This entry seeks, among 12 crystals that contain germanium, one with a band gap of 0.518 eV, within 0.040 eV. The band gap is calculated for one candidate at a time with LDA in SIESTA. Structural relaxation preceded these calculations and was done with PBEsol.

For every candidate the mean atomic mass is already available:

```
candidate           mean atomic mass (u)
Hf2SiGeO8 (I-4)                    48.81
Ge8TeSe2S5 (Cm)                    64.18
NiPd2RuGe2 (P-6m2)                 86.31
Si3Ge3SnC (Cm)                     54.11
Si4GeSn (C222)                     50.61
Ge3C (P6_3mc)                      57.48
Ir8Si7Ge (Cm)                     112.94
Ge4Te2SeS (Cm)                     82.09
ZnGeP2 (I-42d)                     49.99
SiGe3 (P-4m2)                      61.49
Pd4Si3Ge (R3)                      72.82
Ti2Pt2SiGe (R3m)                   97.77
```

Among crystals that contain germanium, a higher mean atomic mass has mostly gone with a smaller band gap in earlier results, and the search uses this to choose.

The first candidate is Hf2SiGeO8, with a band gap of 4.380 eV. Since the result exceeds the target, Ir8Si7Ge follows, its mean atomic mass being higher at 112.94 u. The result is 0.000 eV. Joining the two latest results by a straight line points to a mean atomic mass of roughly 105.36 u. Ti2Pt2SiGe, with 97.77 u, is nearest among those left and yields 0.873 eV. No match was found. Judging by the results gathered and the rule used to steer the search, the expected mean atomic mass lies between 97.77 u and 112.94 u, but none of the candidates not yet tried falls within it. Of the crystals computed, Ti2Pt2SiGe came closest, at 0.873 eV.